The task is to find the volume per atom at which Ge (bcc) has a pressure of -1.9 GPa, within 0.7 GPa, using RPBE in VASP 6.6.1. The choice is limited to 17.455, 18.248, 19.041, 19.835, 20.628, 21.422 and 22.215 Å³, since runs are possible only there.

Starting at 22.215 Å³, the value is -5.4 GPa.

21.422 Å³ comes next and gives -4.1 GPa. It was chosen because the value so far is too low and a smaller volume means a higher pressure.

The last two runs, joined by a straight line, point to about 20.08 Å³. At 19.835 Å³, the nearest available setting, the value is -0.1 GPa.

Through the last two results, a straight line meets the target at about 20.55 Å³, so the next run is at 20.628 Å³. It gives -2.4 GPa.

The search therefore ends, since the result is within the tolerance.